### Matching a required minimum direct gap within crystals of space group P3m1

Sought: one of 13 crystals of space group P3m1 with a minimum direct gap of 0.96 eV, within 0.10 eV. Candidates are calculated one at a time with r2SCAN in VASP. The structures used here were relaxed with PBEsol in advance.

Each candidate is listed with its known mean atomic mass:

| candidate | mean atomic mass (u) |
|---|---|
| HfSi5Ge6 | 62.89 |
| Mg4TeSe3 | 57.72 |
| YScInN3 | 48.45 |
| Ga3AlN4 | 36.52 |
| Al3Sb2P | 59.24 |
| ScIn3N4 | 55.68 |
| Zn4TeS3 | 60.66 |
| AlIn3N4 | 53.43 |
| Zn6Te5Se | 92.44 |
| Al5GaN6 | 24.06 |
| ScAl5N6 | 21.99 |
| GaInSbAs | 95.31 |
| LaAl3O6 | 31.59 |

The choice is guided by earlier results for crystals of space group P3m1: a higher mean atomic mass usually comes with a smaller minimum direct gap. ScAl5N6 is calculated first and gives 3.45 eV. The value lies above the target, so HfSi5Ge6 is chosen for its higher mean atomic mass, 62.89 u. It yields 0.74 eV. Drawing a straight line through the two most recent results points to a mean atomic mass of roughly 59.57 u. Among the candidates left, Al3Sb2P lies closest, at 59.24 u, and its calculation returned 0.70 eV. The result for Al3Sb2P moved away from the target, against the rule of thumb, so mean atomic mass is not all that counts. Since the result is too low, the next candidate has a lower mean atomic mass. This is ScIn3N4, at 55.68 u, and it gives 0.92 eV. This meets the target within the tolerance, so the search ends here with this crystal.